Target: a density of 10.44 g/cm³ for Hf3TiNb2N6 (C2/m), within 0.01 g/cm³. Setting varied: strain along [001] under uniaxial stress. Method: PET-OMat-S in UPET. The data set covers -3, -1.5, 0, +1.5 and +3 % and no other settings.

At 0 %, the first run gives 10.57 g/cm³. Because stretching a crystal usually lowers its density, a value that is too high calls for a move to +1.5 %. The run with +1.5 % gives 10.50 g/cm³.

By a straight line through the last two points, the target lies at about +2.8 %. Nearest setting: +3 %. Result: 10.44 g/cm³. The target is met within the tolerance. The search ends after three runs.